A wanted lattice parameter a among crystals with the Heusler structure

A lattice parameter a of 6.027 Å is wanted, within 0.080 Å. The candidates are 10 crystals with the Heusler structure. Each is calculated in turn, with PBEsol in GPAW 26.7.0. For each candidate, the mean atomic mass is known in advance. The values are as follows.

```
candidate  mean atomic mass (u)
TaAlRu2                     103
Li2InPb                      84
Li2AgSb                      61
ZrAlNi2                      59
RbKAu2                      130
MnAlCo2                      50
CaLaCd2                     101
Al2NiRu                      53
ZnPd2Bi                     122
AlFeCo2                      50
```

For crystals with the Heusler structure, earlier results indicate that mean atomic mass and lattice parameter a mostly rise together. The candidates are chosen with this in mind.

The first candidate is MnAlCo2. Its lattice parameter a comes out as 5.639 Å. Too low a value is found. Next comes Li2AgSb, whose mean atomic mass is higher, at 61 u. The result is 6.480 Å. The last two results are joined by a straight line. It meets the target near a mean atomic mass of 55 u. So Al2NiRu is taken, at 53 u, and gives 5.850 Å. From a straight line through the last two results, about 55 u is expected for the mean atomic mass. ZrAlNi2 is nearest among those left, with 59 u. It gives 6.056 Å. The crystal sought has therefore been found.